I want to find the biaxial strain in the (001) plane at which MgAl2O4 (spinel) has a minimum direct gap of 5.303 eV, within 0.007 eV. For this I use PBEsol+D3 in SIESTA. I can only run the calculation at -1.5, -1, -0.5 and 0 %, so I will restrict the search to these settings.

The first run, at 0 %, gives 5.202 eV.

Since the first run sat at the edge of the range and fell short, I can only move in one direction. I take -0.5 % and obtain 5.239 eV.

If the value changed linearly, the target would be reached at about -1.36 %. The closest available setting is -1.5 %. It gives 5.317 eV.

One result at -1.5 % and one at -0.5 % enclose the target. The run at -1 %, between the two, gives 5.280 eV.

No available setting works here. The target of 5.303 eV falls between the results of the neighbours -1.5 % and -1 %, and neither is within the tolerance. The closest is -1.5 % at 5.317 eV. Interpolating linearly, I would expect the target at roughly -1.31 %.

I collect every run from the steps above in the following table, in the order in which they were made.

```
strain (%)  minimum direct gap (eV)
0                             5.202
-0.5                          5.239
-1.5                          5.317
-1                            5.280
```